The task was to find, by calculation with PBE in ABINIT 10.8.3, the thickness of a hydrogen-capped film with (110) faces at which SiC (zinc blende) has an electron affinity of 3.384 eV within 0.040 eV. Keep in mind that we can run it at 6.2, 10.8, 15.5 and 20.1 Å, and at no other setting.

The first run, at 20.1 Å, gave 3.499 eV. Next comes 10.8 Å, with a result of 3.253 eV. The reason for this choice is that the first run, at an end of the available settings, gave a value that was too high, which leaves only one side open. The target lies between the results at 10.8 Å and 20.1 Å, so the next run was at 15.5 Å, in between. It gave 3.364 eV. That meets the target within the tolerance, so there was no need to go further. In all, the search used three runs.